Among crystals of space group R3m that contain oxygen, a crystal with the wanted band gap

One candidate at a time, PBE+D3 calculations in CP2K 2026.2 give the band gap of 11 crystals of space group R3m that contain oxygen, with the aim of reaching 1.079 eV within 0.100 eV. The calculations start from structures that had been relaxed beforehand with PBEsol. The table below gives the known mean atomic mass of each candidate.

| candidate | mean atomic mass (u) |
|---|---|
| AlInCdO4 | 45.46 |
| Na2Li2SeO | 25.81 |
| Si3GeO8 | 23.74 |
| ZnInAuO4 | 63.02 |
| ZnGaAuO4 | 56.58 |
| ZnAlAuO4 | 50.48 |
| Na2Li2SO | 17.99 |
| Mg2Zn2CdO5 | 37.18 |
| CaZn3O4 | 37.53 |
| MgZn4O5 | 36.58 |
| Si3SnO8 | 27.58 |

Since earlier results for crystals of space group R3m that contain oxygen show that those with a higher mean atomic mass mostly have a smaller band gap, the mean atomic mass of each candidate offered a guide to where its band gap would lie.

The first candidate is Na2Li2SO, and its band gap comes out as 2.268 eV.

With the value too high, a candidate with a higher mean atomic mass follows. Na2Li2SeO, whose mean atomic mass is 25.81 u, gives 1.596 eV.

According to a straight line through the last two results, a mean atomic mass of about 31.83 u should meet the target. The closest of the remaining crystals is Si3SnO8, with 27.58 u, which gives 3.177 eV.

The rule of thumb does not hold for Si3SnO8, whose result moved away from the target. Other factors besides the mean atomic mass play a part, and the search goes on. With the value too high, a candidate with a higher mean atomic mass follows. ZnAlAuO4, whose mean atomic mass is 50.48 u, gives 0.000 eV.

The last two results, joined by a straight line, point to a mean atomic mass of about 42.70 u. Running AlInCdO4 (45.46 u), the nearest remaining, gives 1.069 eV.

With this, the search has found the crystal it was looking for after five runs.